## Finding the share of Al replaced by Ga that gives MgAl2O4 (spinel) a chosen band gap

Here the task is to find the share of Al replaced by Ga that brings the band gap of MgAl2O4 (spinel) to 3.3 eV, with a tolerance of 0.1 eV. The runs are done with SG4 in VASP. Keep in mind that the only settings I am able to compute are 0, 25, 50, 75 and 100 %.

I begin at 75 %, which gives 3.5 eV.
The value is too high. With only one run I cannot yet tell in which direction to move, so I make a second run at 50 %, which gives 3.9 eV.
The last step went the wrong way, so I try 100 %, on the other side. It gives 3.3 eV.
The result lies within the tolerance of the target, so I am done after three runs.